We asked at which strain along [001] under uniaxial stress the volume per atom of TaW7 (P2/m) reaches 15.764 Å³, to within 0.007 Å³, and answered this with PBEsol calculations in Quantum ESPRESSO. The setting can take only the values -2.25, -1.5, -0.75 and 0 %, and no other values were available for the calculations.

The search begins at 0 %, with a result of 15.864 Å³.

Our value is too high. We know that stretching a crystal usually gives it more volume, so the next setting to try is -1.5 %, and it yields 15.764 Å³. This is within the tolerance of the target, and the search ends here.